Task: tune the share of Si replaced by Zn until MnSi (P2_13) has a lattice parameter a of 4.5700 Å, within 0.0040 Å. All runs are PET-OMat-S in UPET. The available settings are limited to 0, 6.25, 12.5 and 25 %, and the answer must be sought among these.

We started at 6.25 % and got 4.5438 Å.

That is too low, and one run doesn't show which way to go, so we tried 12.5 % next. It gives 4.5696 Å. That matches 4.5700 Å within the tolerance. Search finished.